Which of 9 crystals that contain arsenic has a Debye temperature of 216.20 K, within 4.00 K? I calculate the Debye temperature with PET-MAD-S 1.6+D3(BJ) in UPET, one candidate at a time.

From earlier calculations, I already have the mean nearest-neighbour distance for every candidate:

<table>
<tr><th>candidate</th><th>mean nearest-neighbour distance (Å)</th></tr>
<tr><td>Y4As2S3 (P-6m2)</td><td>2.74</td></tr>
<tr><td>Al10SbAsP8 (Pm)</td><td>2.37</td></tr>
<tr><td>Al6Sb2As3P (Pmm2)</td><td>2.49</td></tr>
<tr><td>Al5Sb4As (I-4)</td><td>2.57</td></tr>
<tr><td>Ga3In3Sb2As2P2 (Pmn2_1)</td><td>2.50</td></tr>
<tr><td>In4SbAs3 (P-43m)</td><td>2.66</td></tr>
<tr><td>AlGaIn2As4 (Pmm2)</td><td>2.50</td></tr>
<tr><td>GaAs (wurtzite)</td><td>2.44</td></tr>
<tr><td>BaZnAsF (P4/nmm)</td><td>2.59</td></tr>
</table>

My choice was guided by earlier results for crystals that contain arsenic. In these, a larger mean nearest-neighbour distance mostly comes with a lower Debye temperature. AlGaIn2As4 comes first, and its Debye temperature is 280.82 K. That is too high, so I take a crystal with a larger mean nearest-neighbour distance next: BaZnAsF, with 2.59 Å. It gives 277.03 K. To bring the value down, I pick In4SbAs3, with a larger mean nearest-neighbour distance (2.66 Å), and get 214.71 K. This crystal meets the target of 216.20 K, which ends the search.